### Going through sheets that contain selenium for one with the wanted minimum direct gap

This search goes through 11 sheets that contain selenium looking for a minimum direct gap of 0.63 eV (tolerance 0.04 eV). Each candidate is calculated on its own, using optB88-vdW in CP2K.

The table below gives the mean nearest-neighbour distance of each candidate, taken from earlier calculations.

| candidate | form | mean nearest-neighbour distance (Å) |
|---|---|---|
| BiSb3Se6 | single layer | 2.8556 |
| ZrSe2 | single layer | 2.7122 |
| ZrHfSe2S2 | 2 layers | 2.5977 |
| WSeS | single layer | 2.4739 |
| Zr2HfTiSe8 | single layer | 2.6436 |
| BiSbTeSe2 | 3 layers | 2.9679 |
| WSe2 | 5 layers | 2.5618 |
| Sb2Se3 | turned 180°, Se over Se | 2.8806 |
| WTeSe | single layer | 2.6377 |
| PtSnSe4 | 3 layers | 2.5964 |
| SnSeS | single layer | 2.6834 |

For sheets that contain selenium, past results show mean nearest-neighbour distance and minimum direct gap mostly moving in opposite directions: a larger mean nearest-neighbour distance, a smaller minimum direct gap. That steers the search.

We started with BiSb3Se6. Its minimum direct gap comes out at 1.04 eV.

Too high, so we chose BiSbTeSe2, with a larger mean nearest-neighbour distance of 2.9679 Å. It gives 0.50 eV.

Below target. Next is Sb2Se3, with a smaller mean nearest-neighbour distance (2.8806 Å). Result: 0.61 eV.

Good enough. Sb2Se3 comes out at 0.61 eV, so we stop here after three runs.